## Tuning the density of RbBr (rock salt) by strain along [001] under uniaxial stress

For RbBr (rock salt), we seek the strain along [001] under uniaxial stress at which the density equals 3.438 g/cm³ within 0.005 g/cm³, using PBEsol calculations in VASP. For reference, the available settings are -3, -2, -1 and 0 %, and no others.

The first run, at -1 %, gives 3.448 g/cm³.

So far the result is too high, and stretching a crystal usually lowers its density. The search therefore continues with 0 %, and the value becomes 3.421 g/cm³.

The search stops here with no setting found. The target of 3.438 g/cm³ falls between the results for the neighbouring settings -1 % and 0 %, but both miss the tolerance. The closest result is 3.448 g/cm³, for -1 %. Between them, a straight line reaches the target at about -0.6 %.